At which pressure does K2S (antifluorite) have a band gap of 2.725 eV, within 0.030 eV? To find out, we run PBEsol calculations in Quantum ESPRESSO at several settings. Here the available settings are 0, 2, 4, 6 and 8 GPa, and results exist for no others.

A first calculation at 0 GPa yields 2.370 eV. We started at one end of the available settings, and the value there is too low. Only the settings on the opposite side can help, so the next run uses 2 GPa and yields 2.567 eV. A linear estimate based on the last two runs gives about 3.6 GPa. The nearest possible setting, 4 GPa, yields 2.715 eV. The result agrees with 2.725 eV to within the tolerance, and no further runs are needed.